I search 13 crystals that contain zinc for a formation energy of -0.41 eV/atom ± 0.05 eV/atom, calculating one candidate after another with PBEsol in the unnamed plane-wave code. I start from the mean nearest-neighbour distances of the candidates, which earlier calculations provide:

```
candidate      structure  mean nearest-neighbour distance (Å)
Zn5CuO6             P3m1                               1.9580
MgZn4CdO6             Cm                               1.9808
Zn2Sn2As3P            C2                               2.4359
ZnCdHgTe3           Imm2                               2.7269
Zn3AgPt4          I4/mmm                               2.6960
ZnAl2SiAs4         I-42m                               2.3976
MgZnGaAgS4           I-4                               2.3358
Ta2ZnMo          Heusler                               2.7551
Zn2Si       antifluorite                               2.5181
MgZn4S3O2           Imm2                               2.0824
Li4ZnIn2Co           R3m                               2.6389
LaZnGaPt             R3m                               2.6820
ZnMoN2             P-6m2                               2.0893
```

For crystals that contain zinc, earlier results show mean nearest-neighbour distance and formation energy mostly rising together: a larger mean nearest-neighbour distance usually means a higher formation energy. I pick candidates accordingly.

The first candidate is ZnCdHgTe3, and its formation energy comes out as -0.30 eV/atom.

That is too high, so I turn to a crystal with a smaller mean nearest-neighbour distance: LaZnGaPt, at 2.6820 Å. It gives -0.70 eV/atom.

Below the target, so the next candidate should have a larger mean nearest-neighbour distance. Zn3AgPt4, at 2.6960 Å, gives -0.39 eV/atom.

This is the crystal I was looking for, so the search ends here.